We had 12 lanthanum-doped crystals and wanted one with a change in volume per atom of 4.86 %, give or take 0.30 %. Each candidate took its own PBEsol calculation in VASP, one after the other.

The table below gave the distance to the site's neighbours for every candidate, taken from earlier calculations.

| candidate | crystal structure | defect | mean distance to neighbours (Å) |
|---|---|---|---|
| Ba2CaWS6 | I4/m | La-doped, cell of 30 atoms | 3.139 |
| Ti3AlC | Pm-3m | La-doped, cell of 40 atoms | 2.331 |
| CdPt3 | Cu3Au type | La-doped, cell of 32 atoms | 2.898 |
| HfSnO4 | Pmn2_1 | La-doped, cell of 24 atoms | 2.331 |
| BaFe2As2 | I4/mmm | La-doped, cell of 25 atoms | 3.590 |
| BaAuAs | P6_3/mmc | La-doped, cell of 24 atoms | 3.354 |
| BaCu2S2 | I4/mmm | La-doped, cell of 25 atoms | 3.123 |
| BaSr3F8 | Pm-3m | La-doped, cell of 24 atoms | 2.478 |
| Y2Mg | R32 | La-doped, cell of 24 atoms | 3.443 |
| ZrHf2SnO8 | Pmmm | La-doped, cell of 24 atoms | 2.298 |
| BaPtSi3 | I4mm | La-doped, cell of 25 atoms | 3.307 |
| RbMo3Te3 | P6_3/m | La-doped, cell of 28 atoms | 3.449 |

For lanthanum-doped crystals, earlier results suggested that when the distance to the site's neighbours was larger, the change in volume per atom was mostly smaller. That steered the choice. The first candidate was La-doped RbMo3Te3, and its change in volume per atom came out as −7.50 %. With the result below the target, we chose La-doped ZrHf2SnO8, which had a smaller distance to the site's neighbours at 2.298 Å, and got 4.65 %. That result met the target, and we were done after two runs.